Matching a wanted maximum zone-centre phonon frequency without LO shift within crystals that contain phosphorus

The target is a maximum zone-centre phonon frequency without LO shift of 632.1 cm⁻¹, within 10.0 cm⁻¹. The candidates are 9 crystals that contain phosphorus. Each is calculated in turn with PBEsol in Quantum ESPRESSO. The table gives the bulk modulus for each candidate. These values come from earlier calculations.

| candidate | structure | bulk modulus (GPa) |
|---|---|---|
| Al4As3P | R3m | 75.7 |
| CaCd2P2 | P-3m1 | 63.4 |
| Al4SbAs2P | P-42m | 69.6 |
| AlInP2 | R3m | 75.9 |
| Al4PN3 | Pm | 153.2 |
| InBP2 | P-4m2 | 100.9 |
| CuPN2 | I-42d | 228.9 |
| AlIn2AsP2 | P3m1 | 68.8 |
| Al5As4P | R3m | 74.7 |

The choice rests on earlier results for crystals that contain phosphorus. There, a higher bulk modulus mostly comes with a higher maximum zone-centre phonon frequency without LO shift.

CaCd2P2 is calculated first. Its maximum zone-centre phonon frequency without LO shift is 253.0 cm⁻¹. The value falls short of the target. We pick a higher bulk modulus. Al4PN3 has 153.2 GPa and yields 717.8 cm⁻¹. Too high. The next candidate needs a lower bulk modulus. We take InBP2, at 100.9 GPa. The result is 637.6 cm⁻¹. This crystal meets the target of 632.1 cm⁻¹. The search stops here.